For HfTiSi4 (Amm2), the biaxial strain in the (001) plane giving a strain normal to the plane of -1.28 % within 0.20 % is located with PW91 calculations in SIESTA. Calculations can be carried out only at -3, -1.5, +1.5 and +3 %.

The first run, at +3 %, gives -2.24 %.
It is known that a crystal that is stretched in a plane usually gets thinner across it. With the current value too low, +1.5 % was therefore chosen next, and -1.16 % was obtained.
With this, -1.28 % is matched within the tolerance after two runs, and the search is closed.